Which of 15 crystals that contain carbon has a Debye temperature of 772 K, within 20 K? I calculated the Debye temperature for one candidate at a time, using PET-MAD-S 1.6 in UPET 0.3.1. The candidates and their known mean atomic masses are as follows.

```json
[
  {"candidate": "TiTaCN", "structure": "P4/mmm", "mean atomic mass (u)": 64},
  {"candidate": "Mo4C3", "structure": "Cmmm", "mean atomic mass (u)": 60},
  {"candidate": "Tl4C3", "structure": "R-3m", "mean atomic mass (u)": 122},
  {"candidate": "Zr3CN", "structure": "R-3", "mean atomic mass (u)": 60},
  {"candidate": "Ti4CN2", "structure": "I4/mmm", "mean atomic mass (u)": 33},
  {"candidate": "VWPC", "structure": "R3m", "mean atomic mass (u)": 69},
  {"candidate": "ZrTiC2", "structure": "I4_1/amd", "mean atomic mass (u)": 41},
  {"candidate": "ZrWC", "structure": "P3m1", "mean atomic mass (u)": 96},
  {"candidate": "Ta6CN2", "structure": "P312", "mean atomic mass (u)": 125},
  {"candidate": "Zr6AlSiC4", "structure": "P-6m2", "mean atomic mass (u)": 54},
  {"candidate": "Hf2Ta3C5", "structure": "R-3m", "mean atomic mass (u)": 96},
  {"candidate": "Ti4NbRuC3N3", "structure": "Pm", "mean atomic mass (u)": 39},
  {"candidate": "In2CS", "structure": "P3m1", "mean atomic mass (u)": 68},
  {"candidate": "Nb2Si2CN", "structure": "P4mm", "mean atomic mass (u)": 45},
  {"candidate": "In3Tl5C6", "structure": "Pm", "mean atomic mass (u)": 103}
]
```

Earlier results for crystals that contain carbon point to a rule that holds for most of them: a higher mean atomic mass goes with a lower Debye temperature. The candidates were picked on that basis. First candidate: Mo4C3, giving 609 K. Since the value is too low, the next choice is Ti4CN2, whose mean atomic mass is lower at 33 u. The result is 781 K. This is the crystal in question. The search is finished after two runs.